The task in this entry is to find, among 10 films that contain tellurium, one whose ionisation energy is 5.307 eV within 0.040 eV. Each candidate is calculated separately with PBEsol in SIESTA 5.4.2. The following table collects the band gaps of the candidates, taken from earlier calculations.

```
candidate	crystal structure	film	band gap (eV)
HfPt2TeSe5(010)	Cm	3.8 Å	0.5
HgTe(10-10)	P3_221	5.2 Å	0.5
InCuTeS(11-20)	R3m	8.4 Å	0.2
CdTe(10-10)	wurtzite	11.9 Å	1.4
Pb5Te2Se3(100)	C2/m	12.7 Å	1.0
ScCoTe(110)	half-Heusler	8.4 Å	0.2
Hg5Te3Se2(11-20)	R3m	9.0 Å	0.9
PdTeSe(11-20)	P3m1	3.9 Å	0.2
Ge2TeS(010)	Cm	6.0 Å	0.6
GeSn4Te5(11-20)	R-3m	8.8 Å	0.4
```

Earlier results for films that contain tellurium show that those with a larger band gap mostly have a higher ionisation energy, and I use this to guide the choice. A first calculation, for PdTeSe(11-20), gives an ionisation energy of 4.239 eV. The result stays under the target, so the next candidate should have a larger band gap. For Hg5Te3Se2(11-20), with 0.9 eV, I get 5.150 eV. Drawing a straight line through the two latest results, I expect the target at a band gap of roughly 1.0 eV. Among those left, Pb5Te2Se3(100), at 1.0 eV, is nearest, and I obtain 4.856 eV. With Pb5Te2Se3(100) the value moved the wrong way, which shows that band gap is not the only factor. I carry on. To bring the value up I take CdTe(10-10), whose band gap of 1.4 eV is larger. It yields 5.323 eV. The search is complete after four runs, since this is the crystal sought.